**Screening crystals of two elements for a target minimum direct gap**

The aim is to find, among 8 crystals of two elements, a crystal whose minimum direct gap is 2.400 eV to within 0.200 eV. Candidates are calculated one after another using WC in Elk. The geometries were not optimised in these runs but taken from relaxations performed with PBEsol. The table below gives the known mean atomic mass for every candidate.

```
candidate    structure  mean atomic mass (u)
SiC        zinc blende                    20
InP        zinc blende                    73
SnC               P3m1                    65
AlN          rock salt                    20
ZrC        zinc blende                    52
MgS          rock salt                    28
PbSe         rock salt                   143
TiGe       zinc blende                    60
```

In earlier results for crystals of two elements, the mean atomic mass and the minimum direct gap mostly move in opposite directions, so that a higher mean atomic mass tends to accompany a smaller minimum direct gap. This informs the choice of candidate.

The first result, for SiC, is 4.483 eV.

The result is too high, so a crystal with a higher mean atomic mass is taken next: TiGe, with a mean atomic mass of 60 u. It gives 0.155 eV.

A linear estimate places the target at a mean atomic mass of about 39 u. The closest remaining choice, MgS with 28 u, returns 3.723 eV.

From the last two results, a straight line indicates a mean atomic mass of roughly 40 u. ZrC, whose mean atomic mass of 52 u is nearest among those left, gives 0.488 eV.

The search ends without a match. Based on the results so far and the rule guiding the search, the wanted crystal should have a mean atomic mass between 28 u and 52 u, yet none of the untried candidates falls in that range. The closest result was that of MgS, at 3.723 eV.